The aim of this part is to find the thickness of a film with (11-20) faces at which the surface energy of NaAlSeS (R3m) reaches 0.488 J/m², to within 0.004 J/m², using PET-OMAD-S calculations in UPET. Only the settings 5.4, 9, 12.6 and 16.2 Å were available for the runs.

The first run, at 5.4 Å, gives 0.559 J/m².

Run one used an end setting and came out too high. That leaves settings on one side only. Next is 12.6 Å, which gives 0.488 J/m². That is within the tolerance, so this run concluded the search.